The task is to find the strain along [010] under uniaxial stress that brings the volume per atom of Hg2SO4 (P2/c) to 16.47 Å³, within 0.01 Å³. Each run is an r2SCAN+D3(BJ) calculation in VASP 6.6.1. Only the settings -2.4, -1.6, -0.8 and 0 % are open to us.

We begin at 0 %. The result is 16.61 Å³. So far the value is too high. We know that stretching a crystal usually gives it more volume. The search therefore moves to −1.6 %. The result is 16.51 Å³. The last two runs define a straight line. That line hits the target at roughly −2.24 %. The run at −2.4 %, the nearest setting, gives 16.46 Å³. This falls within the tolerance. No further runs are needed.